The task is to find an elastic constant C33 of 380.41 GPa, within 20.00 GPa, among 16 crystals of space group R-3m. Candidates are calculated one at a time using PET-OMat-S in UPET 0.3.1.

Known values of the volume per atom, from earlier calculations, are as follows:

| candidate | volume per atom (Å³) |
|---|---|
| Li4BrCl3 | 17.982 |
| Zr3V2CN4 | 10.906 |
| PdRuSi4 | 15.659 |
| Zr2FePd3 | 16.878 |
| CoPt3Si8 | 15.438 |
| Ni3Ag2P | 13.122 |
| Ir3Ru4 | 14.101 |
| Hf2Ni3S2 | 14.740 |
| CoNiTe2 | 18.479 |
| Zr2Ta3 | 19.793 |
| ZnPdO2 | 11.971 |
| In2Pd3 | 17.890 |
| Na4HgSb2 | 34.574 |
| CaPt4O8 | 15.018 |
| Y4MgScRu2 | 22.809 |
| ZrVN2 | 10.543 |

For crystals of space group R-3m, earlier results link a larger volume per atom to a lower elastic constant C33 in most cases. Candidates are picked with this in mind.

The first result, for CoPt3Si8, is 204.14 GPa. The result falls short of the target. We move to a smaller volume per atom and take ZrVN2 (10.543 Å³), which yields 393.66 GPa. This crystal falls within the tolerance and is therefore the match. The search took two runs.